**Choosing among crystals of space group R-3c by transverse speed of sound**

Exercise: which of 14 crystals of space group R-3c has a transverse speed of sound of 4.64 km/s, within 0.09 km/s? The transverse speed of sound is calculated with PBEsol in the unnamed code, one candidate at a time.

Each candidate comes with a known mean atomic mass, shown in the table.

| candidate | mean atomic mass (u) |
|---|---|
| ScInO3 | 41.6 |
| Al2S3 | 30.0 |
| Al2O3 | 20.4 |
| Sr3LiAsO6 | 40.1 |
| In2O3 | 55.5 |
| Cs6BrCl3O | 90.9 |
| Zr3C2 | 59.5 |
| AlInO3 | 38.0 |
| TaAgO3 | 67.4 |
| Sc2O3 | 27.6 |
| LiBiO3 | 52.8 |
| Ga2O3 | 37.5 |
| Ni2CuSn3 | 89.5 |
| Y2O3 | 45.2 |

Earlier results for crystals of space group R-3c show that those with a higher mean atomic mass mostly have a lower transverse speed of sound. We use this to choose the next candidate.

For Sr3LiAsO6, the first candidate, we get 3.39 km/s.

The result lies below the target. So we turn to Al2O3, which has a lower mean atomic mass of 20.4 u. Its value is 6.22 km/s.

The last two results define a straight line. On it, the target falls at a mean atomic mass of about 31.4 u. Al2S3 comes closest, with 30.0 u, and gives 4.39 km/s.

Fit a straight line to the last two results. The target then lies at a mean atomic mass of roughly 28.7 u. So we take Sc2O3, whose mean atomic mass is 27.6 u. It gives 4.62 km/s.

The search ends here, since this crystal is the one we looked for.